Screening of crystals that contain nickel by maximum atomic spin moment

A maximum atomic spin moment of 3.120 μB, within 0.060 μB, was sought among 9 crystals that contain nickel by calculating one candidate at a time with WC in Quantum ESPRESSO 7.5. The crystal structures had previously been relaxed with PBEsol. The density of states near the Fermi level of each candidate, as known from earlier calculations, is listed in the following table.

| candidate | structure | DOS within 0.2 eV of the Fermi level (states/eV per atom) |
|---|---|---|
| CoNiCu4 | R-3m | 1.216 |
| FeNiPd2 | P2/m | 0.974 |
| Co2NiIr | P4/mmm | 1.445 |
| Co2NiRu | P4/mmm | 1.381 |
| FeCo2Ni | P-6m2 | 1.086 |
| MnNi3 | Cu3Au type | 1.049 |
| CoNi3 | Cu3Au type | 1.489 |
| Co2NiRh | P4/mmm | 1.305 |
| Co2NiIr | P-6m2 | 1.156 |

In the search, use was made of the tendency, seen in earlier results for crystals that contain nickel, of a higher density of states near the Fermi level to go mostly with a smaller maximum atomic spin moment.

1. The calculation for CoNi3, taken first, gave 1.714 μB.
2. This result is too low, so a candidate with a lower density of states near the Fermi level was taken next: FeCo2Ni, with a density of states near the Fermi level of 1.086 states/eV per atom. It gave 2.281 μB.
3. As the value fell short of the target, FeNiPd2, whose density of states near the Fermi level is lower at 0.974 states/eV per atom, was calculated next and gave 3.084 μB.

This crystal was therefore identified as the one sought, after three runs.